Which of 15 crystals that contain sulfur has a shear modulus of 23.15 GPa, within 1.00 GPa? The shear modulus is calculated with LDA in Quantum ESPRESSO 7.5, one candidate at a time.

The table lists the formation energy of every candidate, taken from earlier calculations.

| candidate | formation energy (eV/atom) |
|---|---|
| SrPb3S4 (Pm-3m) | -1.064 |
| Sr4TeS3 (Pm-3m) | -2.106 |
| SiGeSe2S2 (C2) | -0.430 |
| Cu2HgSiS4 (I-42m) | -0.521 |
| Be3CdSe3S (R3m) | -0.737 |
| CdPb2S3 (P-3m1) | -0.605 |
| Zn4TeSe2S (Amm2) | -0.606 |
| LiBS2 (P3m1) | -0.667 |
| HfSeS (P3m1) | -1.522 |
| YPb3S4 (Pm-3m) | -0.934 |
| MgS (rock salt) | -1.599 |
| ScPb3S4 (Pm-3m) | -0.814 |
| Sc3PbS4 (Pm-3m) | -1.553 |
| Hg2SeS (P3m1) | -0.196 |
| MgHgS2 (R3m) | -0.870 |

The choice of the next candidate follows a trend from earlier results for crystals that contain sulfur: where the formation energy is higher, the shear modulus is mostly lower. The calculation for Be3CdSe3S comes first and yields 38.11 GPa. Too high. A crystal with a higher formation energy is chosen, Hg2SeS (-0.196 eV/atom), and gives 14.92 GPa. The last two results define a straight line that reaches the target at a formation energy of about -0.388 eV/atom. The next candidate, SiGeSe2S2 (-0.430 eV/atom), gives 16.15 GPa. Since the value is below the target, the search moves to a lower formation energy. LiBS2, at -0.667 eV/atom, yields 23.17 GPa. This crystal is the one sought, and the search stops after four runs.